Selecting from crystals that contain molybdenum by minimum direct gap

Of 14 crystals that contain molybdenum, the aim was to identify one with a minimum direct gap of 1.81 eV, to within 0.03 eV. The minimum direct gap was obtained with LDA in PySCF 2.15.1, candidate by candidate. The structures used here had previously been relaxed with PBE+D3(BJ). For all candidates, the mean atomic mass had already been established. It is listed below.

| candidate | structure | mean atomic mass (u) |
|---|---|---|
| MoSe2 | R3m | 84.63 |
| W3MoSe5S3 | P3m1 | 94.88 |
| MoS2 | R3m | 53.36 |
| WMoS4 | P-3m1 | 68.01 |
| W3MoSe6S2 | P3m1 | 98.78 |
| MoTeSe | Pmma | 100.84 |
| WMo3Se5S3 | P3m1 | 80.23 |
| WMoSe4 | Pmma | 99.28 |
| WMoTe2S2 | P3m1 | 99.85 |
| Mo2SeS3 | P3m1 | 61.18 |
| W2Mo2SeS7 | Pm | 71.91 |
| MoTeS | R3m | 85.20 |
| WMoSe2S2 | P3m1 | 83.64 |
| WMoSeS3 | Cm | 75.82 |

Among crystals that contain molybdenum, earlier results had shown that a higher mean atomic mass was mostly accompanied by a smaller minimum direct gap. I used this to choose the next candidate.

The first candidate was MoSe2, whose minimum direct gap came out as 1.54 eV. This was too low, so a crystal with a lower mean atomic mass was tried next: W2Mo2SeS7, with a mean atomic mass of 71.91 u. It gave 1.45 eV. With W2Mo2SeS7, the value moved further from the target, against expectation. This indicated that other factors besides the mean atomic mass played a part, and the search continued. To bring the value up, the search moved to a lower mean atomic mass: MoS2, with 53.36 u, gave 1.79 eV. With this result the crystal being looked for had been found, after three runs.